The aim is to find the strain along [100] under uniaxial stress at which the density of In3SbAsP (Pm) reaches 5.482 g/cm³, within 0.004 g/cm³. This is determined by a series of PET-MAD-S 1.6+D3(BJ) calculations in UPET. Calculations are available only at the following settings: -3.6, -2.4, -1.2 and 0 %.

The first run, at 0 %, gives 5.458 g/cm³. The result up to this point is too low. Given that stretching a crystal usually lowers its density, the setting -1.2 % is examined next. It gives 5.484 g/cm³.

The target of 5.482 g/cm³ is thereby met within the tolerance, and the search stops here. An interpolation between runs places the exact value of 5.482 g/cm³ at approximately -1.11 %.